Among 9 crystals that contain manganese, we look for a volume per atom of 11.3 Å³, within 0.5 Å³, and run rev-vdW-DF2 in VASP on one candidate at a time.

The following table lists the mean atomic mass, known beforehand for every candidate.

```
candidate  structure  mean atomic mass (u)
MnSi           P2_13                    42
MnBr2           R-3m                    72
MnI2       CdI2 type                   103
MnPb           P2_13                   131
MnSn           P2_13                    87
MnGe3Se3S         Pm                    68
MnCdCl4         C2/m                    52
MnBiO3          C2/m                    62
MnGe           P2_13                    64
```

Earlier work on crystals that contain manganese shows the volume per atom mostly rising together with the mean atomic mass, so candidates with a higher mean atomic mass are expected to have a larger volume per atom. The first candidate is MnBiO3, and its volume per atom comes out as 14.3 Å³. Too high. The next candidate, MnCdCl4, has a lower mean atomic mass (52 u) and yields 23.7 Å³. The result for MnCdCl4 moves away from the target, against the rule of thumb, so the mean atomic mass is not all that counts. The search goes on. Since the value lies above the target, we choose a lower mean atomic mass and calculate MnSi (42 u), which gives 11.4 Å³. The search therefore ends with this crystal after three runs.